I wanted to find the biaxial strain in the (001) plane at which BaSrCuO3 (Imm2) had a density of 5.759 g/cm³, to within 0.008 g/cm³, and ran SevenNet-l3i5 calculations in SevenNet to find it. I was limited to runs at -2.25, -1.5, -0.75 and 0 %, so no intermediate settings were tried.

At 0 %, the first result was 5.705 g/cm³. With the result too low, I used the fact that stretching a crystal usually lowers its density to pick the side of the next step. -0.75 % gave 5.757 g/cm³. That matched the target of 5.759 g/cm³ within the tolerance, so I stopped.